Task: determine the pressure for which the lattice parameter a of NaLi2F3 (Immm) equals 2.922 Å to within 0.004 Å, using PBEsol calculations in the unnamed plane-wave code. Calculations can only be run at the following settings: 0, 1.5, 3, 4.5 and 6 GPa.

We start at 0 GPa and obtain 2.946 Å. So far the result is too high, and pressure usually shortens the lattice parameters. This points to 3 GPa, where we obtain 2.904 Å. Linearly, the target would lie at about 1.7 GPa. The closest setting available is 1.5 GPa. It gives 2.924 Å. This falls within the tolerance, which ends the search.

The following table sets out each run in turn, in the order in which the calculations were made.

<table>
<tr><th>pressure (GPa)</th><th>a (Å)</th></tr>
<tr><td>0</td><td>2.946</td></tr>
<tr><td>3</td><td>2.904</td></tr>
<tr><td>1.5</td><td>2.924</td></tr>
</table>